The question was which of 8 crystals with the antifluorite structure had a band gap of 7.6 eV, within 0.1 eV. The band gap was calculated for one candidate at a time with Hartree–Fock in the unnamed plane-wave code. For all candidates, the mean atomic mass was known beforehand:

| candidate | mean atomic mass (u) |
|---|---|
| Li2S | 15.3 |
| Li2Te | 47.2 |
| Be2C | 10.0 |
| K2O | 31.4 |
| K2Te | 68.6 |
| K2S | 36.8 |
| Li2Se | 31.0 |
| Li2O | 10.0 |

Among crystals with the antifluorite structure, a higher mean atomic mass had mostly gone with a smaller band gap in earlier results. The choice was guided by this.

The first candidate was K2O, whose band gap came out as 9.9 eV. The result was too high, so a crystal with a higher mean atomic mass was taken next: Li2Te, whose mean atomic mass is 47.2 u. It gave 8.3 eV. Too high. The search moved to a higher mean atomic mass and chose K2Te, at 68.6 u, which gave 7.6 eV. This crystal matched the target of 7.6 eV, and the search was ended after three runs.